This study searches 12 crystals of two elements for a mean nearest-neighbour distance of 2.506 Å within 0.010 Å. Each candidate is evaluated in turn with EAM as implemented in LAMMPS.

For each candidate, the mean atomic mass is available in advance and is shown below.

| candidate | structure | mean atomic mass (u) |
|---|---|---|
| TaW3 | P2/m | 183 |
| AlNi2 | P-3m1 | 48 |
| FeCo5 | P-3m1 | 58 |
| PdPt3 | Cu3Au type | 173 |
| Al2Cu | CdI2 type | 39 |
| FeCo3 | Pmm2 | 58 |
| NiCu6 | C2/m | 63 |
| TiCu | P4/mmm | 56 |
| Ag2Pt | CdI2 type | 137 |
| CoCu5 | C2/m | 63 |
| Ag2Au | I4/mmm | 138 |
| W3Mo2 | I4/mmm | 149 |

Earlier results for crystals of two elements indicate that those with a higher mean atomic mass mostly also have a larger mean nearest-neighbour distance, and this trend guides the choice of candidates. For the first candidate, PdPt3, the calculated mean nearest-neighbour distance is 2.763 Å. The result is above the target, so NiCu6, with a lower mean atomic mass of 63 u, is calculated next and gives 2.538 Å. Joining the two most recent results with a straight line indicates a mean atomic mass of roughly 47 u. AlNi2, at 48 u, is the closest remaining choice and returns 2.375 Å. With the value too low, a higher mean atomic mass is sought, and FeCo5 (58 u) is selected. It returns 2.510 Å. Agreement with 2.506 Å is achieved within the tolerance, identifying this crystal as the one sought.